Screening crystals that contain germanium by minimum direct gap

Problem: which of 11 crystals that contain germanium has a minimum direct gap of 1.06 eV, within 0.10 eV? The minimum direct gap is calculated with LDA in GPAW, one candidate at a time. For each candidate, earlier calculations provide the volume per atom:

```
candidate              volume per atom (Å³)
MgGeN2 (P3m1)                        11.680
TiPdGe (half-Heusler)                16.529
LuTaSiGeO8 (I-4m2)                   11.024
SiGe3O8 (Immm)                        8.859
Hf2GeN4 (R3m)                        11.919
ZrGe2SnO6 (Fm-3m)                    12.791
GePbTe2 (R3m)                        28.463
Si3GeO8 (Pmmm)                        8.139
Al2GeSe (I-42d)                      23.129
SiGe11 (P3m1)                        22.072
GeSe2 (P3_221)                       24.950
```

Earlier results for crystals that contain germanium show that those with a larger volume per atom mostly have a smaller minimum direct gap. This guides the choice of the next candidate.

Candidate one, Al2GeSe, has a minimum direct gap of 1.28 eV.

Since the value is too high, the search moves to a larger volume per atom. The choice is GeSe2 (24.950 Å³), which gives 1.00 eV.

Result: GeSe2 has the sought value, 1.00 eV, found after two runs.